We looked for the pressure that brings the mean nearest-neighbour distance of AuSn (NiAs type) to 2.8021 Å, with a tolerance of 0.0009 Å, using PET-OMAD-S in UPET. Only the settings 0, 0.5, 1, 1.5 and 2 GPa were possible for the runs.

We started at 0 GPa and got 2.8163 Å. So far the value is too high. We know that pressure usually brings the atoms closer together, so the next step was 0.5 GPa, which gave 2.8115 Å.

Drawing a straight line through the last two results puts the target near 1.48 GPa, so we ran the closest available setting, 1.5 GPa, and got 2.8026 Å. That lies within the tolerance of the target, so no more runs are needed.

All of the runs described so far are summarised in the table below, in the order in which they were made.

| pressure (GPa) | mean nearest-neighbour distance (Å) |
|---|---|
| 0 | 2.8163 |
| 0.5 | 2.8115 |
| 1.5 | 2.8026 |